### Density of HfCu2P2 (P-3m1) as a function of biaxial strain in the (0001) plane

Goal: the biaxial strain in the (0001) plane where HfCu2P2 (P-3m1)'s density comes to 8.20 g/cm³, within 0.01 g/cm³. Calculations are done with PBEsol in SIESTA 5.4.2. Runs are possible only at -1.5, -1, -0.5 and 0 %.

The first run is at 0 %. It gives 8.15 g/cm³. The current value is too low. Physics tells us that stretching a crystal usually lowers its density. This points to -0.5 %, which gives 8.20 g/cm³. That is close enough. The search took two runs.